## Tuning the in-plane stress of CsRbSr2Cl6 (Amm2) through the biaxial strain in the (001) plane

At what biaxial strain in the (001) plane does the in-plane stress of CsRbSr2Cl6 (Amm2) come to 0.26 GPa, within a tolerance of 0.03 GPa? This is settled by calculations at the r2SCAN level in VASP. Calculations are, however, available only at -1, -0.5, +0.5 and +1 %, so the answer must be drawn from these settings alone.

A first calculation at −0.5 % produces −0.14 GPa. +1 % is the setting taken next. The reasoning is straightforward: the value is at present too low, and more stretching needs more tensile stress. At +1 % the calculation gives 0.26 GPa. This falls within the tolerance, and the search concludes after two runs.